We run GPAW 26.7.0 with PBE at several values of the biaxial strain in its plane until the mean nearest-neighbour distance of W2Mo2SeS7 (single layer) lies within 0.0007 Å of 2.4271 Å. Runs are possible only at 0, +0.5, +1 and +2 %, and the search therefore stays within this set.

The first run, at 0 %, gives 2.4239 Å.
The current value is too low. Since stretching a crystal usually moves its atoms apart, the search moves to +0.5 %, which gives 2.4272 Å.
This is close enough to the target of 2.4271 Å, and the protocol ends after two runs.
Interpolating between the runs, we place exactly 2.4271 Å at about +0.485 %.